For SnTe (rock salt), the question is which pressure brings the density to 6.63 g/cm³, within 0.01 g/cm³. This is answered by calculations with r2SCAN in GPAW 26.7.0. Runs are limited to 0, 0.5, 1, 1.5 and 2 GPa, and no intermediate settings are available.

A first calculation is made at 0.5 GPa and gives 6.44 g/cm³.

So far the value is too low. It is known that pressure raises the density. The search therefore moves to 1 GPa, which gives 6.50 g/cm³.

The last two results define a straight line that meets the target at about 2.08 GPa. At 2 GPa, the nearest setting available, the value is 6.63 g/cm³.

The deviation from the target is now within the tolerance. In all, three runs were made.